The task is to find the pressure at which the density of YNiBi (half-Heusler) reaches 9.426 g/cm³, within 0.040 g/cm³. Calculations with PBEsol in VASP answer it. The search is limited to 0, 2, 4 and 8 GPa. Runs cannot be made at any other setting.

The search starts at 0 GPa. The result is 9.078 g/cm³.

So far the result is too low. Since pressure raises the density, the search moves to 2 GPa. That run gives 9.270 g/cm³.

The last two runs suggest, on a straight line, a setting of about 3.6 GPa. The nearest available one is 4 GPa. At 4 GPa, the value is 9.451 g/cm³.

This lies within the tolerance. The search took three runs.